# Searching crystals of four elements for a target formation energy

This search goes through 9 crystals of four elements looking for a formation energy of -2.41 eV/atom within 0.08 eV/atom. The formation energy of each candidate comes from a separate r2SCAN calculation in GPAW. The table below lists the mean atomic mass of each candidate, which is already known.

| candidate | mean atomic mass (u) |
|---|---|
| MgZnHgTe3 (Imm2) | 112.2 |
| AlInCu2Te4 (I-4) | 97.4 |
| Ti2SnPb3O9 (P4/mmm) | 65.3 |
| TiTaNb2O8 (Pmmm) | 45.2 |
| ScTaSn2O6 (P4/mmm) | 55.9 |
| Pb4TeSe2S (C2/m) | 143.3 |
| ZnCdSiO4 (Imma) | 38.6 |
| HfNb5CN5 (P3m1) | 60.4 |
| CuAgAu3Sn3 (P3m1) | 139.8 |

The search draws on a trend seen in earlier results for crystals of four elements: a higher mean atomic mass mostly comes with a higher formation energy.

First up is TiTaNb2O8. The calculation gives a formation energy of -2.92 eV/atom. That is too low, so we move to a crystal with a higher mean atomic mass: Ti2SnPb3O9, at 65.3 u. It gives -2.18 eV/atom. Drawing a straight line through the two latest results, we expect the target near a mean atomic mass of 59.1 u. The closest remaining candidate is HfNb5CN5 (60.4 u), which gives -1.20 eV/atom. The result for HfNb5CN5 moved away from the target, against the rule of thumb, so mean atomic mass is clearly not the only thing that matters. We need to come down, so we try ScTaSn2O6, whose mean atomic mass of 55.9 u is lower. The calculation gives -2.37 eV/atom. The result lies within the tolerance, which makes this crystal the answer.